### Biaxial strain in the (0001) plane and the volume per atom of Ni3S2 (R32)

The biaxial strain in the (0001) plane is sought at which the volume per atom of Ni3S2 (R32) comes to 13.5 Å³, within 0.1 Å³. The volume per atom is calculated with MACE-MPA-0 in MACE. Restriction: the setting is limited to -3, -1.5, 0, +1.5 and +3 %.

The first run is at -1.5 % and gives 13.2 Å³.
The value so far is too low. Since stretching a crystal usually gives it more volume, the next setting is 0 %, on the side this indicates. It gives 13.4 Å³.
That meets the target of 13.5 Å³ within the tolerance, so no further run is needed.